# Screening crystals of two elements for a wanted effective electron mass

The aim is to find which of 11 crystals of two elements has an effective electron mass of 0.33 mₑ, within 0.03 mₑ. The effective electron mass is calculated for one candidate at a time with PBE in Quantum ESPRESSO. The calculations used crystal structures that had been relaxed beforehand with PBEsol. Earlier calculations provide the band gap of each candidate, as listed below.

<table>
<tr><th>candidate</th><th>structure</th><th>band gap (eV)</th></tr>
<tr><td>YF3</td><td>ReO3 type</td><td>7.314</td></tr>
<tr><td>SnO2</td><td>P3_221</td><td>1.781</td></tr>
<tr><td>Nb2O5</td><td>C2/c</td><td>2.637</td></tr>
<tr><td>B2Te5</td><td>I4/m</td><td>0.630</td></tr>
<tr><td>GeO2</td><td>P6_222</td><td>3.290</td></tr>
<tr><td>Si9Ge</td><td>I-4m2</td><td>0.519</td></tr>
<tr><td>HfO2</td><td>P4_2/mnm</td><td>4.060</td></tr>
<tr><td>Y2O3</td><td>Ia-3</td><td>4.276</td></tr>
<tr><td>CdS</td><td>wurtzite</td><td>1.192</td></tr>
<tr><td>CdS</td><td>P6_3mc</td><td>1.161</td></tr>
<tr><td>CaBr2</td><td>Pnnm</td><td>4.593</td></tr>
</table>

The next candidate was chosen using a trend from earlier results for crystals of two elements: a larger band gap mostly goes with a larger effective electron mass.

CdS (P6_3mc) is calculated first, with a result of 0.13 mₑ.

The value lies below the target. The next candidate, Nb2O5, has a larger band gap of 2.637 eV and gives 1.23 mₑ.

The last two results give a linear estimate of about 1.429 eV for the band gap. Among the candidates left, CdS (wurtzite) is closest with 1.192 eV, and its result is 0.13 mₑ.

A straight line through the last two results suggests a band gap near 1.455 eV. Of those remaining, SnO2 (1.781 eV) is closest, and it gives 0.32 mₑ.

The result matches the target of 0.33 mₑ within the tolerance, so this crystal is the one sought.